## A search among crystals of space group Cmmm that contain oxygen for a given shear modulus

The task is to find, among 8 crystals of space group Cmmm that contain oxygen, one with a shear modulus of 104.73 GPa ± 3.00 GPa. Candidates are calculated one by one with PBEsol in VASP 6.6.1. Earlier calculations provide the mean nearest-neighbour distance of every candidate. The table shows them.

```
candidate,mean nearest-neighbour distance (Å)
TiSiO4,1.83
Si2GeSnO8,1.83
HfSiGe2O8,1.86
NbMnO4,1.95
MoSiO4,1.81
Mg3ZnS2O2,2.24
ZrGe2SnO8,1.93
Ca3ZnO4,2.30
```

In crystals of space group Cmmm that contain oxygen, mean nearest-neighbour distance and shear modulus mostly move in opposite directions, according to earlier results. So a larger mean nearest-neighbour distance points to a lower shear modulus. This guides the choice.

NbMnO4 goes first and gives 76.32 GPa. That is too low. The next candidate has a smaller mean nearest-neighbour distance. It is TiSiO4, at 1.83 Å, and it gives 149.65 GPa. A linear estimate from the last two results gives a mean nearest-neighbour distance of about 1.90 Å. The nearest remaining candidate is ZrGe2SnO8, with 1.93 Å. Its result is 104.97 GPa. This is the crystal sought. The search took three runs.